A crystal with a set density of states near the Fermi level, sought among crystals that contain zirconium

Among 12 crystals that contain zirconium, one with a density of states near the Fermi level of 0.80 states/eV per atom, within 0.01 states/eV per atom, is to be found. Candidates are calculated one at a time with r2SCAN in GPAW.

The candidates and their volume per atom, taken from earlier calculations:

```
candidate          volume per atom (Å³)
ZrNbV2Si4 (Pmm2)                   15.2
ZrTiSiGe (Pmmm)                    17.1
ZrTiInC (P-6m2)                    16.7
Zr3CN2 (P-3m1)                     12.4
Zr6FeTe2 (P-62m)                   21.1
ZrHfAlN3 (P3m1)                    10.8
ZrTiMoSi6 (P2)                     14.6
ZrNi2PtSi4 (Pm)                    14.6
ZrTi2TaSi4 (Pmmm)                  15.7
Zr2N (rutile)                      16.1
Zr5Te4 (I4/m)                      25.3
ZrTiN2 (P4/mmm)                    10.9
```

Among crystals that contain zirconium, a larger volume per atom has mostly gone with a higher density of states near the Fermi level in earlier results. The choice is guided by this. The first candidate is ZrTi2TaSi4, with a density of states near the Fermi level of 0.51 states/eV per atom. The value lies below the target. A larger volume per atom is therefore sought, and Zr6FeTe2, at 21.1 Å³, gives 0.79 states/eV per atom. The crystal sought has been found.